The target is a lattice parameter a of 3.3792 Å, within 0.0400 Å. There are 9 crystals of the NiAs type to choose from. Each is calculated in turn with MACE-MPA-0 in MACE 0.3.16.

All candidates have a known mean atomic mass. The table gives these values.

| candidate | mean atomic mass (u) |
|---|---|
| RhB | 56.86 |
| FeSi | 41.97 |
| PdS | 69.24 |
| WSb | 152.80 |
| TaAs | 127.94 |
| PtB | 102.95 |
| MoSb | 108.86 |
| CrSb | 86.88 |
| RuAs | 88.00 |

Earlier results for crystals of the NiAs type show a trend. Those with a higher mean atomic mass mostly have a larger lattice parameter a. We use this to guide the choice.

We start with MoSb, which gives 4.3619 Å. This is too high, so the next candidate has a lower mean atomic mass: FeSi, with 41.97 u. It gives 2.7404 Å. Joining the last two results by a straight line points to a mean atomic mass near 68.32 u. PdS is nearest among those left, with 69.24 u, and gives 3.7167 Å. A straight line through the last two points suggests a mean atomic mass of about 59.81 u. The candidate left that comes nearest is RhB, with 56.86 u. It gives 3.3698 Å. This crystal is the one we looked for. The search ends here.